# Finding the share of As replaced by P that gives Ga2SbAs (P3m1) a target lattice parameter a

Goal: a lattice parameter a of 4.13 Å for Ga2SbAs (P3m1), within 0.01 Å, by varying the share of As replaced by P. All runs use PBE in the unnamed plane-wave code. Only the settings 0, 33.3, 66.7 and 100 % are available for runs.

At 33.3 %, the first calculation gives 4.19 Å. The result lies above the target, and a single run gives no direction. The run at 100 % gives 4.13 Å. With this result inside the tolerance, the search for 4.13 Å is complete.